## A crystal with the wanted effective electron mass among crystals that contain zinc

Question: which of 13 crystals that contain zinc has an effective electron mass of 0.356 mₑ, within 0.009 mₑ? The effective electron mass is calculated for one candidate at a time, with r2SCAN in VASP 6.6.1. Each candidate already has a calculated minimum direct gap. These are:

```
candidate             minimum direct gap (eV)
CaZnO2 (I4_1/amd)                         3.6
Mg3ZnSeS3 (Pm)                            3.2
MgZnGe2O6 (C2/c)                          3.3
Zn2Cd3Te5 (R3m)                           1.2
ZnSnPbSe4 (I-4)                           1.4
ZnSnO2 (Pmmn)                             1.6
Zn4CdSe2S3 (R3m)                          1.8
ZnAlNO (Pmc2_1)                           2.9
Zn2BeCdTe2Se2 (Cmm2)                      1.7
Zn5Te4Se (R3m)                            1.2
TiZnO3 (I4/mcm)                           2.1
MgZnSiO4 (Imma)                           3.9
Mg3Zn2Cd3Te8 (Pm)                         1.6
```

Guide for the choice: in earlier results for crystals that contain zinc, minimum direct gap and effective electron mass mostly rise together. For Mg3Zn2Cd3Te8, taken first, the effective electron mass is 0.135 mₑ. The result is below target. Next comes MgZnGe2O6, whose minimum direct gap is larger at 3.3 eV, and it gives 0.329 mₑ. On a linear estimate, the required minimum direct gap is about 3.5 eV. The nearest remaining crystal, CaZnO2 with 3.6 eV, gives 0.352 mₑ. The value for CaZnO2, 0.352 mₑ, meets the target.